Which of 9 films that contain selenium has an electron affinity of 4.3 eV, to within 0.1 eV? We calculate the electron affinity for one candidate at a time, using PBE in GPAW 26.7.0. We start from structures that had already been relaxed with PBEsol. From earlier calculations we have the band gap for each candidate. These values are shown below.

| candidate | crystal structure | film | band gap (eV) |
|---|---|---|---|
| OsSe2(001) | – | 9 Å, Se at the surface | 0.28 |
| Cd2TeSe(11-20) | P3m1 | 8.9 Å | 1.56 |
| V2SeO4(010) | – | 12 Å, Se at the surface | 0.75 |
| CdSe(10-10) | wurtzite | 7.4 Å | 1.36 |
| BeCdSeS(11-20) | R3m | 7.7 Å | 2.32 |
| MgCdSe2(110) | I-42d | 4.2 Å | 2.65 |
| InTlSe2(101) | I4/mcm | 5.2 Å | 1.43 |
| MgCd3Se2S2(010) | Cm | 8.4 Å | 1.92 |
| Ta3P3Se2O13(100) | – | 10 Å, Se at the surface | 0.68 |

For films that contain selenium, earlier results indicate that band gap and electron affinity mostly run against each other. A larger band gap tends to mean a smaller value of electron affinity, and we let this steer the search. Beginning with V2SeO4(010), we find 5.3 eV. We are above the target and therefore move to a larger band gap. For Cd2TeSe(11-20), at 1.56 eV, we find 4.0 eV. Joining the last two results by a straight line, we expect the target near a band gap of 1.37 eV. The closest remaining candidate is CdSe(10-10), at 1.36 eV, which yields 4.3 eV. This is the crystal we were looking for, and it took three runs to find it.